This section determines the biaxial strain in the (010) plane at which FeCoNiPt (Pmmm) has an in-plane stress of -4.181 GPa, within 0.400 GPa, using optB88-vdW in SIESTA 5.4.2. Only the following settings are available for the runs: -1.6, -0.8, +0.8 and +1.6 %.

A first run at +1.6 % results in 2.857 GPa. So far the value is too high. Since more stretching needs more tensile stress, the next setting lies on the side that corrects this, and +0.8 % gives 1.184 GPa.

From a linear estimate through the last two runs, the target lies at about -1.77 %. The closest setting, -1.6 %, gives -4.177 GPa. That is close enough to -4.181 GPa, so the search stops after three runs.

For reference, the complete set of runs is tabulated here in chronological order.

```
strain (%)  in-plane stress (GPa)
1.6                         2.857
0.8                         1.184
-1.6                       -4.177
```